The search covers 10 crystals of two elements. Target: a volume per atom of 11.088 Å³, within 0.200 Å³. Each candidate is calculated in turn, with SevenNet-0 in SevenNet. For every candidate, the mean atomic mass is already known:

| candidate | structure | mean atomic mass (u) |
|---|---|---|
| FeRh | CsCl type | 79 |
| HfO | P-62m | 97 |
| AuPt3 | Cu3Au type | 196 |
| Ta2C | CdI2 type | 125 |
| SnO2 | rutile | 50 |
| NiCu5 | C2/m | 63 |
| WN | wurtzite | 99 |
| Fe2B | I4/mcm | 41 |
| InBi | rock salt | 162 |
| V2O3 | Ia-3 | 30 |

Earlier results for crystals of two elements show a trend. Those with a higher mean atomic mass mostly have a larger volume per atom. This guides the choice. AuPt3 is calculated first. It gives 16.258 Å³. The value lies above the target. A candidate with a lower mean atomic mass is needed. InBi, at 162 u, gives 31.640 Å³. Against expectation, InBi moved the result away from the target. The mean atomic mass does not explain everything. Since the value exceeds the target, the search moves to V2O3, whose mean atomic mass of 30 u is lower. Its result is 11.015 Å³. This is the crystal that was looked for. The search took three runs.